This search asks which of 9 crystals of three elements reaches an effective electron mass of 0.05 mₑ, with a tolerance of 0.01 mₑ. The calculations use LMBJ in VASP and treat the candidates one by one. For these calculations we started from crystal structures that had been relaxed with r2SCAN.

The table below lists the band gap of all candidates, taken from calculations done earlier.

| candidate | band gap (eV) |
|---|---|
| Al3Sb2As (Imm2) | 1.6 |
| B2SeC (I-42d) | 1.7 |
| Zn3CdO4 (R-3m) | 2.2 |
| CaZn3O4 (R-3m) | 3.6 |
| B2TeC (I-42d) | 0.9 |
| GaAlSb2 (Pmn2_1) | 1.0 |
| CdGeAs2 (I-42d) | 0.5 |
| SrZn2O3 (Immm) | 3.2 |
| B2CS (I-42d) | 2.4 |

For crystals of three elements, earlier results suggest that a larger band gap usually goes together with a larger effective electron mass. This gives us a useful hint about which candidate to try next.

Our first choice is Zn3CdO4. Its effective electron mass turns out to be 0.31 mₑ. To bring the value down toward the target, we pick a crystal with a smaller band gap, namely CdGeAs2 with 0.5 eV. It yields 0.05 mₑ. This crystal therefore meets the target of 0.05 mₑ within the tolerance, and the search stops after two runs.